### Search of crystals that contain oxygen for a given electronic permittivity

Search across 13 crystals that contain oxygen. Target electronic permittivity: 5.584 ± 0.100. Each candidate is run with PBE in VASP 6.6.1.

Earlier calculations supply minimum direct gap for all candidates, listed below.

```
candidate	minimum direct gap (eV)
CaCO3 (R-3c)	5.103
NaSr2LaTi4O12 (P-42m)	1.849
MgZnAl4O8 (F-43m)	4.309
HfSnO4 (Cmmm)	2.152
YAlO3 (Pnma)	5.678
Si2SnO6 (C222)	3.175
ZnBeO2 (I-42d)	2.653
SiAs2O7 (P6_3/m)	2.923
TiGe2SnO6 (R3m)	1.846
SiGe3O8 (C2)	3.614
Al3InO6 (R3)	3.580
Sr2HfSnO6 (P4/m)	3.697
YScAl2O6 (P-3m1)	4.122
```

The choice follows a trend seen before in crystals that contain oxygen. A larger minimum direct gap there mostly means a lower electronic permittivity.

Starting with MgZnAl4O8, the electronic permittivity comes out as 3.263. Result too low. Next candidate NaSr2LaTi4O12, minimum direct gap 1.849 eV, smaller than before. Result 6.441. The last two points, joined by a straight line, reach the target at minimum direct gap ≈ 2.512 eV. Next ZnBeO2 (2.653 eV): 3.857. A straight line through the last two results puts the target at a minimum direct gap of about 2.116 eV. Closest remaining: HfSnO4 (2.152 eV), giving 4.527. After four runs, the search stops here. The trend in the results and the search rule place the wanted minimum direct gap between 1.849 eV and 2.152 eV, and no untried crystal has a value there. The nearest was NaSr2LaTi4O12's, at 6.441.